The task is to find, among 9 crystals that contain antimony, a crystal whose elastic constant C11 is 107.93 GPa to within 1.00 GPa. Candidates are computed one by one with PET-MAD-S 1.6 in UPET 0.3.1. We already have the mean nearest-neighbour distance for each candidate from previous calculations:

| candidate | structure | mean nearest-neighbour distance (Å) |
|---|---|---|
| Li2PbSbP | P4mm | 2.686 |
| AlIn2Sb2P | I-4m2 | 2.632 |
| Ga3SbN4 | P3m1 | 1.971 |
| In4Sb2AsP | P3m1 | 2.675 |
| Al4Sb2AsP | P3m1 | 2.507 |
| Al5Sb2As2P | R3m | 2.482 |
| Ga4Sb2AsP | P3m1 | 2.490 |
| AlIn2Sb2P | P3m1 | 2.646 |
| Al3Ga4InSb8 | R3m | 2.673 |

In earlier results for crystals that contain antimony, candidates with a larger mean nearest-neighbour distance have mostly had a lower elastic constant C11, which points the search in a useful direction.

For the first candidate, AlIn2Sb2P (P3m1), the calculation gives 80.70 GPa.

To bring the value up, we pick Al4Sb2AsP, whose mean nearest-neighbour distance of 2.507 Å is smaller. This yields 106.14 GPa.

Fitting a straight line to the last two results gives a mean nearest-neighbour distance of about 2.497 Å for the target. The best match left is Ga4Sb2AsP, with 2.490 Å, and it gives 107.29 GPa.

So this crystal is the answer, matching 107.93 GPa closely enough.